## The band gap of crystals of space group P4/nmm: finding a match to a target

One at a time, 9 crystals of space group P4/nmm are calculated with HSE06@PBE in GPAW 26.7.0 until one has a band gap of 5.30 eV, within 0.20 eV. Relaxation of the structures was done separately, with PBE+D3(BJ). Known values of mean atomic mass for the candidates:

```
candidate	mean atomic mass (u)
Bi2Se2O	118.4
Bi2S2O	99.6
BiIO	117.3
BiClO	86.8
BaBiS2F	85.9
CaPbF4	53.9
Bi2Te2O	137.8
LiHO	8.0
ZnSe	72.2
```

Earlier results for crystals of space group P4/nmm show that those with a higher mean atomic mass mostly have lower values of band gap. This guides the choice.

The search starts with BaBiS2F: 1.31 eV. The value is too low, so LiHO is tried next for its lower mean atomic mass of 8.0 u. It gives 6.15 eV. This is above the target. A candidate with a higher mean atomic mass should help, and CaPbF4 has one, at 53.9 u. Its result is 5.38 eV. This crystal is the one looked for, found after three runs.